Here 14 crystals that contain lead are screened for a maximum zone-centre phonon frequency without LO shift of 680 cm⁻¹, with a tolerance of 20 cm⁻¹, by calculating one candidate after the other with PBE in VASP 6.6.1. The candidates and their bulk moduli, as obtained in earlier calculations, are as follows:

| candidate | bulk modulus (GPa) |
|---|---|
| Pb2TeSe (R-3m) | 42.5 |
| LiPbI3 (cubic perovskite) | 14.9 |
| ZrHfPb2O6 (R3m) | 124.1 |
| TlPbI3 (cubic perovskite) | 15.3 |
| ZrTiPb2O6 (Cm) | 101.0 |
| PbSb2O6 (P-31m) | 93.2 |
| SiPb (zinc blende) | 40.6 |
| SnPb3Se2S2 (Pmmm) | 49.8 |
| PbSnS2 (R-3m) | 52.8 |
| Ba2TiPbO6 (P4mm) | 104.5 |
| BaPbO2 (P4/mmm) | 77.2 |
| MgPbTeSe (R3m) | 45.5 |
| MgPbSeS (Pmm2) | 37.2 |
| PtPb3S8 (R-3m) | 30.3 |

In earlier results for crystals that contain lead, those with a higher bulk modulus have mostly had a higher maximum zone-centre phonon frequency without LO shift as well, and this guides the choice here.

Starting with SiPb, the calculation gives 271 cm⁻¹. Being too low, this calls for a candidate with a bulk modulus that is higher. PbSb2O6, at 93.2 GPa, gives 621 cm⁻¹. Drawing a straight line through the two most recent results suggests a bulk modulus near 102.1 GPa, so the next candidate is ZrTiPb2O6, with 101.0 GPa, which yields 689 cm⁻¹. This is the crystal we were looking for, so the search stops here.